## Worked exercise: searching crystals that contain tellurium for a given minimum direct gap

The task is to find, among 12 crystals that contain tellurium, one whose minimum direct gap is 0.62 eV to within 0.07 eV. Each candidate is calculated in turn with PBE+D3(BJ) in CP2K 2026.2. For each candidate, the mean atomic mass is known in advance. It is listed here.

| candidate | mean atomic mass (u) |
|---|---|
| Ga2TeSe (Cm) | 86.5 |
| Mg5TeSe2S2 (I-4m2) | 47.1 |
| SiTeO4 (Cmmm) | 36.6 |
| Bi2TeSeS (R3m) | 131.3 |
| Zn4TeS3 (Cm) | 60.7 |
| Sr2TeO (R-3m) | 79.7 |
| K2Te (antifluorite) | 68.6 |
| CdTe (P3_121) | 120.0 |
| Cd2TeSe (P-4m2) | 107.8 |
| Mg3TeSe2 (P-3m1) | 59.7 |
| MgZn2Cd2Te5 (R3m) | 101.8 |
| Na2Te (antifluorite) | 57.9 |

We can be guided by a trend seen before in crystals that contain tellurium: those with a higher mean atomic mass mostly have a smaller minimum direct gap.

Our first choice is Zn4TeS3, which gives 0.84 eV.

Too high. We therefore choose K2Te, whose mean atomic mass is higher (68.6 u), and find 2.21 eV.

Here the guide fails, since K2Te moved away from the target. The mean atomic mass is only part of the story, so we keep searching. Since the value is too high, we look for a higher mean atomic mass. Bi2TeSeS, at 131.3 u, gives 0.20 eV.

The linear estimate from the last two results is a mean atomic mass of about 118.2 u. We take CdTe, whose mean atomic mass of 120.0 u is nearest, and obtain 0.66 eV.

This is the crystal we were looking for, so the search ends after four runs.